Using FLEUR MaX-R8.1 with PBE, we go through 11 crystals of three elements, one at a time, to find an effective hole mass of 0.5 mₑ within 0.1 mₑ. Structural relaxation was done in a separate step with PBEsol, ahead of these calculations.

Earlier work has given us the band gap for all candidates, shown in the following table.

<table>
<tr><th>candidate</th><th>structure</th><th>band gap (eV)</th></tr>
<tr><td>Mg5Zn2O7</td><td>C2/m</td><td>2.787</td></tr>
<tr><td>LuAl3N4</td><td>P3m1</td><td>2.808</td></tr>
<tr><td>Si7Ge8Sn</td><td>P-4m2</td><td>0.306</td></tr>
<tr><td>MgCd2Te3</td><td>P3m1</td><td>1.148</td></tr>
<tr><td>MgSnAs2</td><td>I-42d</td><td>0.547</td></tr>
<tr><td>ZrTiO4</td><td>Cmmm</td><td>2.161</td></tr>
<tr><td>Li4SO</td><td>P-43m</td><td>2.763</td></tr>
<tr><td>Ba4S3O</td><td>Pm-3m</td><td>1.526</td></tr>
<tr><td>Cs3I2Br</td><td>I4/mmm</td><td>3.999</td></tr>
<tr><td>Cs2RbI3</td><td>P-3m1</td><td>3.825</td></tr>
<tr><td>Mg6AsP3</td><td>R-3m</td><td>0.564</td></tr>
</table>

We let earlier results for crystals of three elements guide the choice. In those, the ones with a larger band gap mostly have a larger effective hole mass. First up is ZrTiO4. Its effective hole mass is 1.9 mₑ. With the result above the target, the next choice is Si7Ge8Sn, which has a smaller band gap of 0.306 eV. Its result is 0.1 mₑ. A straight line through the last two results puts the target at a band gap of about 0.718 eV. Of the crystals left, Mg6AsP3 comes nearest, at 0.564 eV, and gives 0.5 mₑ. That lies close enough to 0.5 mₑ, so this is the crystal the search was meant to find.